Setting the pressure for a target maximum atomic spin moment in MnCdPb2O4 (P4/mmm)

At which pressure does the maximum atomic spin moment of MnCdPb2O4 (P4/mmm) reach 2.553 μB, to within 0.007 μB? Calculations with PBE in VASP answer the question. The available runs cover 0, 4, 8 and 12 GPa and nothing in between.

Starting from 0 GPa, the calculation gives 2.620 μB. An extreme setting was tried first, and the result was too high. The settings on the far side of it do not exist, so the search turns to 8 GPa. This run gives 2.568 μB.

The last two results, joined by a straight line, suggest about 10.3 GPa. At 12 GPa, the nearest setting on offer, the value is 2.534 μB. The result for 8 GPa and the result for 12 GPa lie on either side of 2.553 μB, and these two settings are neighbours, so nothing in between is available. Neither value is within the tolerance. The closest is 2.568 μB, obtained with 8 GPa, and a straight line between the two results reaches the target at about 9.8 GPa.